## Using the biaxial strain in its plane to reach a target band gap for MoTeS (single layer)

Here we want to know what biaxial strain in its plane brings the band gap of MoTeS (single layer) to 1.037 eV, within a tolerance of 0.050 eV. Each step is a calculation with PBEsol using FLEUR MaX-R8.1. In this tutorial, the only settings we can run are -1.5, 0, +1.5 and +3 %.

The first calculation, at +1.5 %, gives 0.922 eV.

That is too low. With only one run, we do not yet know which way to go, so a second run is made at -1.5 %. It gives 1.255 eV.

Using a straight line through the two latest results, the estimate is about +0.5 %. The closest setting we can use is 0 %, and it yields 1.175 eV.

No setting gives a result within the tolerance. The two neighbours 0 % and +1.5 % have results on either side of the target of 1.037 eV, and +1.5 % is the closer of them with 0.922 eV. A straight line between the two results would meet the target at about +0.8 %.